Which strain along [010] under uniaxial stress gives Al4GaInP6 (C222) a volume per atom of 22.396 Å³, within 0.010 Å³? To find out, we ran GFN1-xTB calculations in tblite at several settings. The available settings for this search are -1.5, -0.75, 0, +0.75 and +1.5 %, so the answer has to be taken from these alone.

We begin at 0 %, which yields 22.344 Å³.

Because stretching a crystal usually gives it more volume, a result that is too low tells us which side of the range to try next. We therefore choose +0.75 % and obtain 22.393 Å³.

This is within the tolerance of the target, so the search ends here.